Which of 13 single layers gives an ionisation energy of 5.7 eV? We accept results within 0.1 eV. Calculations use HSEsol in VASP 6.6.1, one candidate at a time. All calculations start from structures relaxed with PBEsol. The band gap of every candidate is already known from earlier calculations. Here they are.

```
candidate,band gap (eV)
MgO,4.359
Ge4SeS3,1.662
GeSn3TeSe4S3,0.920
In2SeS,2.602
ZnCdBr4,4.637
PbBi2Te4,1.346
Al2SeS,2.765
P,1.387
W2MoS6,2.421
Ga2SeS,3.062
NiCl2O8,5.347
PbCl2,3.909
KBiCl4,3.585
```

The choice is guided by earlier results for single layers. They show that a larger band gap mostly comes with a higher ionisation energy.

Candidate 1 is KBiCl4. It gives 8.1 eV.

Too high. We move to a smaller band gap and try PbBi2Te4 (1.346 eV). The result is 5.7 eV.

This crystal matches the target within the tolerance. The search is done.